For GaAlN2 (R-3m), the biaxial strain in the (0001) plane that gives a band gap of 2.33 eV within 0.02 eV is determined with LDA, using GPAW 26.7.0. Only the settings -2, -1, 0, +1 and +2 % are available for runs.

A first run is made at 0 % and gives 2.27 eV. A second run at -1 % is needed, because the first value is too low and one run gives no direction. It yields 2.33 eV. The result is close enough to 2.33 eV, so the search is ended. In total, two runs were made.